## Search among crystals that contain zirconium for a chosen formation energy

Which of 14 crystals that contain zirconium has a formation energy of -2.08 eV/atom, within 0.10 eV/atom? The formation energy is calculated for one candidate at a time with MACE-MPA-0 in MACE 0.3.16. For each candidate, the mean nearest-neighbour distance is known from earlier calculations. The values follow.

| candidate | mean nearest-neighbour distance (Å) |
|---|---|
| BaNaZrBiO6 (P4_2/mmc) | 2.28 |
| Zr2GeO6 (P-3m1) | 2.11 |
| Zr2Ag (I4/mmm) | 3.05 |
| BaSrZr2O6 (R3m) | 2.24 |
| ZrNbSi2O8 (P-4m2) | 1.88 |
| ZrHf3N4 (Cmmm) | 2.25 |
| Zr2GaBiTe2 (P-4m2) | 2.96 |
| SrZrSnPbO6 (P4/mmm) | 2.24 |
| ZrHfZn (I4mm) | 2.91 |
| BaZr2PbO6 (Pm) | 2.19 |
| ZrVH4 (R-3m) | 1.90 |
| ZrHfCo4Si4 (Cmmm) | 2.37 |
| Zr3Hf2N5 (I4/mmm) | 2.27 |
| ZrMn4Al8 (I4/mmm) | 2.58 |

The choice is guided by earlier results for crystals that contain zirconium. In these, a larger mean nearest-neighbour distance mostly comes with a higher formation energy. The search starts with ZrHfZn. The result is -0.19 eV/atom. Above the target. The search turns to BaNaZrBiO6, whose mean nearest-neighbour distance is 2.28 Å, a smaller value. Its result is -2.30 eV/atom. The last two points, joined by a straight line, reach the target near a mean nearest-neighbour distance of 2.35 Å. ZrHfCo4Si4 is the nearest candidate left (2.37 Å). It gives -0.79 eV/atom. This search ends with no crystal found. It used three runs. The wanted mean nearest-neighbour distance is expected between 2.28 Å and 2.37 Å, based on the results and the search rule. The candidates not yet computed all fall outside that range. The best result is -2.30 eV/atom, obtained for BaNaZrBiO6.